Goal of this workflow: a strain normal to the plane of -0.5 % (within 0.1 %) for Ti5Ge3 (P6_3/mcm), reached by adjusting the biaxial strain in the (0001) plane. Each run is a MACE-MPA-0 calculation in MACE 0.3.16. The settings available for a run are -2, -1, +1 and +2 %, and nothing in between.

We start at -1 % and get 0.5 %.

We know that a crystal that is stretched in a plane usually gets thinner across it. With the current value too high, the workflow steps to +2 % and obtains -0.9 %.

Drawing a straight line through the last two points puts the target near +1.1 %. We run at +1 %, the closest setting we can use, and get -0.5 %.

This meets the target within the tolerance. The search took three runs in total.

All runs are summarised in the following table, kept in the order in which they ran.

| strain (%) | normal strain (%) |
|---|---|
| -1 | 0.5 |
| 2 | -0.9 |
| 1 | -0.5 |